We wanted to find the number of layers at which SnO (P4/nmm) had an electron affinity of 3.98 eV, give or take 0.06 eV. For that we ran PBEsol+D3(BJ) in GPAW. The geometries came from an earlier relaxation with PBE+D3(BJ). Only the settings 1, 2, 3 and 4 layers are admissible for the calculations.

We opened with a run at 1 layer. It returned 2.28 eV. That first run, at the outermost setting, gave a value that was too low. Nothing lay past it, so we went the other way to 2 layers, and the result was 3.49 eV. The direction was right, but we had not gone far enough. We continued to 4 layers, which came out at 3.94 eV. That was within the tolerance, so we stopped there.